# Finding the biaxial strain in the (0001) plane that gives Al3Pt2 (P-3m1) a chosen in-plane stress

For Al3Pt2 (P-3m1), we search for the biaxial strain in the (0001) plane that brings the in-plane stress to -3.8 GPa, allowing a deviation of 0.9 GPa. All runs use vdW-DF-C09 in SIESTA. Only the following settings are available for runs: -3, -1.5, +1.5 and +3 %.

We begin at +1.5 % and obtain 4.4 GPa. Our current result is too high. We know that more stretching needs more tensile stress, and this tells us to move to -3 %. There the value is -9.2 GPa. From a straight line through the last two points we estimate -1.2 %. The closest setting available is -1.5 %, giving -4.2 GPa. This result is close enough to the target of -3.8 GPa, and we stop here after three runs.